At which biaxial strain in the (0001) plane does the mean nearest-neighbour distance of InSb (wurtzite) reach 2.7828 Å, within 0.0020 Å? This is answered here by calculations with LDA in SIESTA. For reference, the available settings are -1.5, -1, -0.5 and 0 %, and no others.

A first run is made at 0 %. The result is 2.8028 Å. So far the result is too high, and stretching a crystal usually moves its atoms apart. The search therefore continues with -1 %, and the value becomes 2.7871 Å. The last two points define a straight line that meets the target at about -1.27 %. At -1.5 %, the closest available setting, the value is 2.7795 Å. Neither -1.5 % nor -1 % gives a result within the tolerance, although the target of 2.7828 Å lies between them and they are neighbours. The closer of the two is -1.5 %, at 2.7795 Å. Linear interpolation puts the target at about -1.28 %.

For reference, the runs above are collected below in the order they were made.

```
strain (%)  mean nearest-neighbour distance (Å)
0                                        2.8028
-1                                       2.7871
-1.5                                     2.7795
```